Using PBE in VASP 6.6.1, we look for the biaxial strain in the (001) plane that brings the volume per atom of ReWO6 (P4/mmm) to 12.97 Å³, within 0.04 Å³. The answer has to come from a fixed set of settings, because runs are possible only at -3.6, -2.4, -1.2 and 0 %.

A first calculation at 0 % gives 13.87 Å³. The last value is too high, and stretching a crystal usually gives it more volume. So we step to −1.2 %, where the calculation returns 13.57 Å³. We fit a straight line to the last two runs and read off about −3.6 %. The run at −3.6 %, nearest to that, gives 12.97 Å³. With this value inside the tolerance, the search is complete after three runs.